Goal: find which of 12 crystals that contain cadmium comes to a Young's modulus of 71 GPa, within 5 GPa. I ran MACE-MPA-0 in MACE 0.3.16, one candidate after another.

I collected the mean nearest-neighbour distance of the candidates from earlier calculations in this table:

```
candidate	mean nearest-neighbour distance (Å)
ZnCdSi2O6 (R3)	1.8552
Cd5SeS4 (Immm)	2.7410
Mg3ZnCd2O6 (C2/m)	2.1370
MnCdS2 (R-3m)	2.6578
CdGeO3 (R-3c)	1.9959
MgCd4O5 (R3m)	2.1521
Ti2MnCdO6 (R3)	1.9514
CsLuCdS3 (Cmcm)	2.7281
ZnCd2CuO4 (P3m1)	2.0676
Al2Cd3HgPd2 (Pm)	2.6902
MgMn2CdO4 (Pm)	2.0535
MgCdGe2As4 (I-4)	2.5244
```

I chose the next candidate using a trend from earlier results for crystals that contain cadmium: where the mean nearest-neighbour distance is larger, the Young's modulus is mostly lower. The search starts at Al2Cd3HgPd2, whose Young's modulus is 50 GPa. Below the target, so I went to a smaller mean nearest-neighbour distance. MgCdGe2As4 (2.5244 Å) gives 53 GPa. Since the result is below the target, I picked MgCd4O5, with a smaller mean nearest-neighbour distance of 2.1521 Å. Its result is 58 GPa. To bring the value up I chose ZnCd2CuO4, with a smaller mean nearest-neighbour distance (2.0676 Å). It gives 57 GPa. ZnCd2CuO4 broke the rule of thumb, moving away from the target, so mean nearest-neighbour distance is only a rough guide. The search continued. Since the result is below the target, I picked CdGeO3, with a smaller mean nearest-neighbour distance of 1.9959 Å. Its result is 206 GPa. The linear estimate from the last two points gives a mean nearest-neighbour distance of about 2.0609 Å. Of the remaining crystals, MgMn2CdO4 comes closest at 2.0535 Å, with 69 GPa. This is the crystal I was looking for, so the search ends here.